# Determination of the strain along [100] under uniaxial stress at which CoAgAu2 (C2/m) attains a target volume per atom

For CoAgAu2 (C2/m), the strain along [100] under uniaxial stress giving a volume per atom of 15.546 Å³, with a tolerance of 0.005 Å³, was searched for. The calculations were carried out at the EAM level using LAMMPS. Calculations can be performed only at the following settings: -0.8, 0, +0.8 and +1.6 %.

The search was started at 0 %. The result was 15.479 Å³. So far the result is too low. It is known that stretching a crystal usually gives it more volume. Accordingly, +0.8 % is chosen as the next setting, and 15.513 Å³ is obtained. A straight line through the last two runs reaches the target at about +1.58 %. The nearest available setting, +1.6 %, was used next and gave 15.547 Å³. The target of 15.546 Å³ is thus met within the tolerance, and the search is ended after three runs.